### Tuning the density of Cs2RbAsBr6 (Fm-3m) through the biaxial strain in the (001) plane

Using VASP 6.6.1 with r2SCAN, we search for the biaxial strain in the (001) plane at which the density of Cs2RbAsBr6 (Fm-3m) equals 3.694 g/cm³ to within 0.007 g/cm³. Keep in mind that runs are possible at 0, +0.5, +1 and +1.5 % and at no other settings.

Our starting point is 0 %. There the result is 3.742 g/cm³. The result is too high. Physics helps with the next choice here: stretching a crystal usually lowers its density. Following this, we move to +0.5 %, which gives 3.708 g/cm³.

We moved in the right direction but did not go far enough. The next run is at +1.5 %, further on, and gives 3.642 g/cm³. Since the target falls between the values at +0.5 % and +1.5 %, the next run is at +1 %, between these two settings. We obtain 3.675 g/cm³. At this point the search stops. The results for +0.5 % and +1 %, two adjacent settings, enclose the target of 3.694 g/cm³, but neither is within the tolerance, and no setting lies between them. Of the two, +0.5 % comes closest with 3.708 g/cm³. Interpolating linearly, one would expect the target near +0.71 %.